The question is which of 10 crystals of two elements has an entropy at 298 K of 13 J/(K·mol of atoms), within 1 J/(K·mol of atoms). The entropy at 298 K is calculated with PBEsol in VASP, one candidate at a time. Earlier calculations give the mean nearest-neighbour distance for every candidate. They are listed here.

```
candidate,structure,mean nearest-neighbour distance (Å)
LiTl,CsCl type,2.96
Ir3Ru,Cu3Au type,2.70
Hf3Ti,Cu3Au type,3.06
In2Pd,antifluorite,2.75
ReB2,P6_3/mmc,1.95
TaRu3,Cu3Au type,2.73
SrMg2,P6_3/mmc,3.32
Ta3B2,P4/mbm,2.23
AlP,zinc blende,2.37
InN,wurtzite,2.16
```

Earlier results for crystals of two elements show a trend. Those with a larger mean nearest-neighbour distance mostly have a higher entropy at 298 K. This trend guides the choice of candidates.

Candidate one is TaRu3. Its calculated entropy at 298 K is 35 J/(K·mol of atoms). The result is above the target. The next candidate should have a smaller mean nearest-neighbour distance. That is ReB2, at 1.95 Å, which gives 13 J/(K·mol of atoms). This crystal is the one that was searched for.